At which pressure does TaWMo2Si8 (Cmm2) reach a volume per atom of 13.49 Å³, within 0.02 Å³? We determine this by PBEsol calculations with VASP 6.6.1. Keep in mind that calculations are possible at 0, 1.5, 3 and 6 GPa and at no other settings.

We begin with 6 GPa, which yields 13.23 Å³. Known from physics: pressure lowers the volume per atom. With the current value too low, the search moves to 3 GPa and obtains 13.40 Å³. From a linear estimate through the two most recent runs, the target should lie at about 1.4 GPa. The next run is at 1.5 GPa, the nearest available setting, and gives 13.49 Å³. The result is within the tolerance, which completes the search. In total we made three runs.

The following table summarises the runs in the sequence in which they were performed.

| pressure (GPa) | volume per atom (Å³) |
|---|---|
| 6 | 13.23 |
| 3 | 13.40 |
| 1.5 | 13.49 |